My aim was a crystal with a band gap of 1.361 eV, within 0.100 eV, chosen from 14 crystals of three elements. I calculated each candidate's band gap in turn with LDA in CP2K. I used crystal structures that had already been relaxed with PBE. The mean atomic mass is already known for all candidates, as listed here:

```
candidate          mean atomic mass (u)
Si3SnO8 (C2/m)                    27.58
VTlO3 (R3m)                       60.66
Mn3SnC (R-3m)                     59.11
ScGaO3 (C2/m)                     32.54
Ti2Si3C5 (R3m)                    24.00
Y2InN3 (Immm)                     55.78
Cr3Fe3Sn2 (P-6m2)                 70.12
ScInN2 (C2/m)                     46.95
Mn5FeSn2 (Amm2)                   70.99
Sc3AlN4 (Pm)                      27.23
MnFe2Co (C2/m)                    56.39
Cr3Mo3Si2 (R32)                   62.50
TiMo2Si6 (C222)                   45.36
GaAl3N4 (P3m1)                    25.84
```

Among crystals of three elements, earlier results suggest that a higher mean atomic mass mostly goes with a smaller band gap. That gave me a way to choose.

I started with Mn3SnC, which gives 0.000 eV.

The result is below the target, so I picked ScInN2, whose mean atomic mass is lower at 46.95 u. It gives 1.350 eV.

That value is what I was looking for, so the search ends with this crystal.